We look for the strain along [110] under uniaxial stress that brings the mean nearest-neighbour distance of Pt (fcc) to 2.79 Å, allowing a deviation of 0.01 Å. The runs are r2SCAN calculations carried out in the unnamed plane-wave code. Calculations are available only at -2.4, -1.6, -0.8 and 0 %, so the answer has to be chosen from among these settings.

A first calculation at −0.8 % yields 2.76 Å. As the value we have is too low, we use the fact that stretching a crystal usually moves its atoms apart to decide where to go next. This points to 0 %, for which the calculation gives 2.79 Å. This is within the tolerance, so the search ends here after two runs.